At what strain along [001] under uniaxial stress does CsSrH3 (cubic perovskite) have a volume per atom of 22.241 Å³, within 0.020 Å³? Calculations with PBEsol in Quantum ESPRESSO answer this. Of all possible settings, only -1, 0, +1 and +2 % are covered by calculations.

A first calculation at 0 % returns 22.073 Å³. At this point the value is too low. From physics, stretching a crystal usually gives it more volume, so +1 % comes next, with a result of 22.236 Å³. The search is complete after two runs, since the result lies within the tolerance.